Which of the 11 crystals of space group P6_3/mmc reaches a longitudinal speed of sound of 7.9 km/s, within 0.2 km/s? The candidates are calculated in turn with r2SCAN, using the unnamed code.

For all candidates, the mean atomic mass is known in advance:

```json
[
  {"candidate": "Fe3As", "mean atomic mass (u)": 60.6},
  {"candidate": "Zr2RuN", "mean atomic mass (u)": 74.4},
  {"candidate": "GaInO3", "mean atomic mass (u)": 46.5},
  {"candidate": "Ti3SiC2", "mean atomic mass (u)": 32.6},
  {"candidate": "Rb3Mo2Cl9", "mean atomic mass (u)": 54.8},
  {"candidate": "Ti2AlB", "mean atomic mass (u)": 33.4},
  {"candidate": "AlCuO2", "mean atomic mass (u)": 30.6},
  {"candidate": "LiAgGe", "mean atomic mass (u)": 62.5},
  {"candidate": "Ta4SiC3", "mean atomic mass (u)": 98.5},
  {"candidate": "Ag", "mean atomic mass (u)": 107.9},
  {"candidate": "Zr2AlC", "mean atomic mass (u)": 55.4}
]
```

In earlier results for crystals of space group P6_3/mmc, the mean atomic mass and the longitudinal speed of sound mostly move in opposite directions: a higher mean atomic mass goes with a lower longitudinal speed of sound. This is used to select the next candidate. The search opens with Ta4SiC3. Its longitudinal speed of sound is 6.1 km/s. Since the value lies below the target, Zr2RuN follows, with its lower mean atomic mass of 74.4 u. It yields 6.2 km/s. The result falls short of the target. The next candidate therefore has a lower mean atomic mass: Rb3Mo2Cl9 (54.8 u), which gives 2.7 km/s. This departs from the rule of thumb: Rb3Mo2Cl9 lies further from the target. The mean atomic mass is thus not the only factor, and the search proceeds. Since the value lies below the target, AlCuO2 follows, with its lower mean atomic mass of 30.6 u. It yields 7.7 km/s. With this value the target of 7.9 km/s is met within the tolerance, and this crystal is taken as the one sought.